We seek the biaxial strain in the (001) plane at which YSc2InN4 (I-4m2) attains a volume per atom of 12.300 Å³, within 0.020 Å³, using r2SCAN+D3(BJ) calculations in the unnamed code. Calculations are, however, available only at -0.75, 0, +0.75 and +1.5 %, so the answer must be drawn from these settings alone.

We begin at +1.5 %, which gives 12.680 Å³. 0 % is the setting taken next. The reasoning is straightforward: the value is at present too high, and stretching a crystal usually gives it more volume. At 0 % the calculation gives 12.426 Å³. On a linear estimate, the target should be met at approximately -0.74 %. The closest setting on offer is -0.75 %, and there the result is 12.301 Å³. This falls within the tolerance, and the search concludes after three runs.